Which of 14 crystals of three elements has a density of 8.253 g/cm³, within 0.200 g/cm³? We calculate the density one candidate at a time with revPBE in SIESTA. The mean atomic mass is known beforehand for every candidate, as the table shows.

| candidate | mean atomic mass (u) |
|---|---|
| TaNb3C4 (Imm2) | 63 |
| Ti3NiSi8 (Cmmm) | 36 |
| CrFeO3 (R32) | 31 |
| GeSnO4 (Cmmm) | 43 |
| VFeO3 (R32) | 31 |
| HfTiO4 (I-4m2) | 48 |
| YSc7N8 (P2/m) | 32 |
| YAl2Ru3 (P6/mmm) | 74 |
| HfNiSi2 (P4/mmm) | 73 |
| GaIn3N4 (P-43m) | 59 |
| Si2GeSn (P3m1) | 62 |
| PtWO4 (P2/c) | 74 |
| VNi4Si10 (R-3m) | 38 |
| Zr3SiO8 (R-3m) | 36 |

Earlier results for crystals of three elements show that those with a higher mean atomic mass mostly have a higher density. We use this to guide the choice.

First we compute VNi4Si10 and find a density of 4.464 g/cm³.

The value lies below the target, so the next candidate has a higher mean atomic mass: HfNiSi2 at 73 u, giving 8.355 g/cm³.

That matches the target 8.253 g/cm³ within the tolerance, and the search stops at this crystal after two runs.